We sought the pressure at which the lattice parameter a of InN (zinc blende) reaches 4.86 Å to within 0.01 Å, using optB86b-vdW calculations in VASP. Runs are available at 0, 5, 10 and 15 GPa and at no other settings.

At 0 GPa, the initial run gave a value of 5.02 Å. The next setting, 5 GPa, was selected on physical grounds: the value so far was too high, and pressure usually shortens the lattice parameters. This run gave 4.96 Å. From a linear estimate through the last two runs, the target should be reached at roughly 13.3 GPa. At 15 GPa, the closest accessible setting, the value was 4.87 Å. With this value inside the tolerance, the search was concluded.